Among 12 bismuth-doped crystals that contain sulfur, the search looks for a substitution energy of 1.02 eV, within 0.20 eV. Each candidate is calculated in turn with rVV10 in the unnamed code.

Candidates and their change in volume per atom, known from earlier calculations:

```json
[
  {"candidate": "GaS", "crystal structure": "P6_3/mmc", "defect": "Bi-doped, cell of 32 atoms", "change in volume (%)": 3.9},
  {"candidate": "GeSb4Te6S", "crystal structure": "P-3m1", "defect": "Bi-doped, cell of 36 atoms", "change in volume (%)": 0.5},
  {"candidate": "As2S3", "crystal structure": "P2_1/c", "defect": "Bi-doped, cell of 40 atoms", "change in volume (%)": 1.0},
  {"candidate": "HfS3", "crystal structure": "P2_1/m", "defect": "Bi-doped, cell of 32 atoms", "change in volume (%)": 2.6},
  {"candidate": "GeSb2Te3S", "crystal structure": "R3m", "defect": "Bi-doped, cell of 28 atoms", "change in volume (%)": 1.9},
  {"candidate": "VPt3S8", "crystal structure": "P-3m1", "defect": "Bi-doped, cell of 36 atoms", "change in volume (%)": 3.7},
  {"candidate": "Ge4TeSeS2", "crystal structure": "Pm", "defect": "Bi-doped, cell of 32 atoms", "change in volume (%)": 0.5},
  {"candidate": "MoS2", "crystal structure": "R3m", "defect": "Bi-doped, cell of 36 atoms", "change in volume (%)": 3.8},
  {"candidate": "NbWS4", "crystal structure": "P-6m2", "defect": "Bi-doped, cell of 24 atoms", "change in volume (%)": 4.3},
  {"candidate": "Pt5Se8S2", "crystal structure": "Cm", "defect": "Bi-doped, cell of 30 atoms", "change in volume (%)": 3.2},
  {"candidate": "Nb2Sn2SeS7", "crystal structure": "P3m1", "defect": "Bi-doped, cell of 36 atoms", "change in volume (%)": 3.0},
  {"candidate": "Sb2AsS2", "crystal structure": "C2/m", "defect": "Bi-doped, cell of 30 atoms", "change in volume (%)": 2.2}
]
```

Guide for bismuth-doped crystals that contain sulfur, from earlier results: a larger change in volume per atom mostly comes with a higher substitution energy.

Calculated first, Bi-doped MoS2 has a substitution energy of 5.35 eV. Too high, so next is Bi-doped As2S3, with its smaller change in volume per atom (1.0 %). It comes out at -0.24 eV. A straight line through the last two results puts the target at a change in volume per atom of about 1.6 %. Of those left, Bi-doped GeSb2Te3S comes nearest (1.9 %) and gives 0.26 eV. Joining the last two results by a straight line points to a change in volume per atom of about 3.3 %. Among the rest, Bi-doped Pt5Se8S2, at 3.2 %, is closest. Its result is 1.03 eV. The match to 1.02 eV identifies this crystal as the one sought. Four runs were made in all.